The aim is to find, among 14 crystals of two elements, one with a Debye temperature of 320.77 K, within 10.00 K. Candidates are calculated one at a time with PBEsol in VASP 6.6.1. The table below lists the volume per atom of each candidate, taken from earlier calculations.

| candidate | volume per atom (Å³) |
|---|---|
| Hg2Pb (P6/mmm) | 25.326 |
| Cu2S (antifluorite) | 13.697 |
| SiGe5 (I-4m2) | 22.264 |
| CuRu5 (P-6m2) | 13.147 |
| GeSe2 (I-42d) | 26.826 |
| VMo3 (Cmmm) | 14.756 |
| Al2Cu (CdI2 type) | 14.370 |
| HfO2 (I4_1/amd) | 13.760 |
| YO (rock salt) | 13.462 |
| Li2O (antifluorite) | 8.035 |
| Ga2Ru (Fddd) | 13.863 |
| FePd3 (P4/mmm) | 13.895 |
| Mg3Cd (P6_3/mmc) | 21.119 |
| SiSn (P-6m2) | 26.871 |

Among crystals of two elements, a larger volume per atom has mostly gone with a lower Debye temperature in earlier results. The search uses this as a guide.

Starting with Li2O, the Debye temperature comes out as 970.74 K. SiSn follows, as its volume per atom of 26.871 Å³ is larger and the last result was too high. The result is 314.05 K. Here the result falls within the tolerance, identifying this crystal as the one looked for.